Finding the share of Tl replaced by K that gives TlBiS2 (R-3m) a chosen lattice parameter c

We look for the share of Tl replaced by K at which TlBiS2 (R-3m) has a lattice parameter c of 22.1919 Å, within 0.0040 Å, using r2SCAN in the unnamed code. The set of possible settings is limited to 0, 33.3, 66.7 and 100 %.

Our first run is at 33.3 %. It yields 22.2626 Å. The result lies too high. A single run shows no direction, so we add one at 66.7 %, giving 22.2342 Å.

The last step went the right way but not far enough, so we go further, to 100 %. It gives 22.1895 Å. That is within the tolerance, which ends the search after three runs. An interpolation between the runs puts the exact value of 22.1919 Å at about 98.2 %.